Here we search among 12 crystals of space group I4mm for one with a maximum zone-centre phonon frequency without LO shift of 301 cm⁻¹, within 20 cm⁻¹. Each candidate is calculated in turn with PET-OMAD-S in UPET 0.3.1. For each candidate, the mean nearest-neighbour distance is available from previous calculations and is listed below.

| candidate | mean nearest-neighbour distance (Å) |
|---|---|
| ZrTi3Ge2 | 2.6738 |
| TaVSe5 | 2.3337 |
| Hf2Nb2MoN5 | 2.1668 |
| Pt6GeSb | 2.7207 |
| Hf2NbCN2 | 2.2153 |
| ZrHfSiN3 | 2.0295 |
| YScBN3 | 1.6677 |
| Cs2Tl2BrCl5 | 2.8715 |
| SrAuGe3 | 2.7218 |
| Cd4PbSe2S3 | 2.6734 |
| SrAgGe3 | 2.7408 |
| SrCuGe3 | 2.6111 |

Earlier results for crystals of space group I4mm show that those with a larger mean nearest-neighbour distance mostly have a lower maximum zone-centre phonon frequency without LO shift, and we use this to guide the choice.

Our first choice is Pt6GeSb. Its maximum zone-centre phonon frequency without LO shift is 180 cm⁻¹. That is too low, so next comes a crystal with a smaller mean nearest-neighbour distance: Cd4PbSe2S3, whose mean nearest-neighbour distance is 2.6734 Å. It gives 280 cm⁻¹. The value is too low. SrCuGe3 has a smaller mean nearest-neighbour distance, namely 2.6111 Å, so it comes next, giving 214 cm⁻¹. With SrCuGe3, the result went away from the target, contrary to the rule of thumb. Clearly the mean nearest-neighbour distance is not the whole story, but we continue. To bring the result up, we choose TaVSe5, whose mean nearest-neighbour distance is smaller at 2.3337 Å. The calculation gives 309 cm⁻¹. This crystal meets the target of 301 cm⁻¹ within the tolerance, which ends the search after four runs.